I want the share of Mn replaced by W at which MnB2 (R-3m) has a mean nearest-neighbour distance of 1.8758 Å, to within 0.0070 Å. The runs are r2SCAN calculations in VASP 6.6.1. I can only run the calculations at 0, 50, 75 and 100 %.

I start at 75 %, which gives 1.9086 Å. The value is above the target, but one point is not enough to know which way to go. At 100 % I get 1.9350 Å. A straight line through the last two runs reaches the target at about 44 %. The nearest available setting is 50 %, which gives 1.8915 Å. The value moved toward the target without reaching it, so I continue to 0 % and get 1.8541 Å. Neither 0 % nor 50 % gets within the tolerance of the target, although 1.8758 Å lies between their results and no setting lies between them. I record 50 % as closest, at 1.8915 Å. By linear interpolation, 1.8758 Å would be reached at about 29 %.